This section asks what pressure brings the lattice parameter a of Fe2Co2Ni (C2/m) to 8.2888 Å. A tolerance of 0.0070 Å applies, and the calculations use PBE in VASP 6.6.1. The accessible settings are limited to 0, 2.5, 5 and 10 GPa.

Starting at 2.5 GPa, the calculation returns 8.2518 Å.

The value so far is too low. It is known that pressure usually shortens the lattice parameters. The next run therefore uses 0 GPa, which gives 8.2888 Å.

This lies within the tolerance of the target, and the search ends.